Which biaxial strain in the (0001) plane gives AlGa3O6 (R3) an effective hole mass of 1.712 mₑ within 0.020 mₑ? Runs with r2SCAN in VASP 6.6.1 answer this. Calculations can be run at -0.8, 0, +0.8 and +1.6 % and at no other settings.

Run 1 at 0 %: 1.459 mₑ. Too low, direction unknown from one run. Second run at +1.6 % gives 1.704 mₑ. The search is complete after two runs, as this result lies within tolerance.